Among 11 crystals that contain tungsten, one is sought whose density of states near the Fermi level is 0.39 states/eV per atom within 0.03 states/eV per atom. Calculations with r2SCAN-L in VASP are run on one candidate after another. The structures come from an earlier relaxation with r2SCAN. The candidates and their known mean atomic mass are as follows.

```
candidate  structure  mean atomic mass (u)
NbAl5AgW2       Fmm2                  78.2
Ru4W            I4/m                 117.6
AlWO4           Cmmm                  45.8
Ir4W            I4/m                 190.5
WSiC2            R3m                  59.0
Pt2W            Cmcm                 191.3
Rh2W            Cmcm                 129.9
Ni2W            Cmcm                 100.4
WAs2          Cmc2_1                 111.2
WP2             C2/m                  81.9
Ir2W            Cmcm                 189.4
```

Among crystals that contain tungsten, a higher mean atomic mass has mostly gone with a higher density of states near the Fermi level in earlier results. That guides the choice here.

We start with NbAl5AgW2 and get 0.53 states/eV per atom. Since the result is too high, we turn to AlWO4, which has a lower mean atomic mass (45.8 u). It gives 0.17 states/eV per atom. The linear estimate is a mean atomic mass of about 65.6 u. WSiC2, whose mean atomic mass is 59.0 u, comes nearest and gives 0.40 states/eV per atom. This is the crystal we were looking for, so the search stops here.